Tuning the band gap of GaAlAs2 (P3m1) by thickness of a film with (11-20) faces

Question: at which thickness of a film with (11-20) faces does the band gap of GaAlAs2 (P3m1) reach 2.60 eV, within 0.04 eV? Calculations with HSE06@PBE in GPAW 26.7.0 are used to answer it. Prior to the calculations, each structure was relaxed with PBEsol. Only the following settings can be checked: 4, 8, 12 and 16 Å.

First, at 8 Å: 2.06 eV.

Too low. With only one point the direction is unclear, so 4 Å was tried next, giving 2.61 eV. The result meets the target (2.60 eV) within tolerance. Search complete.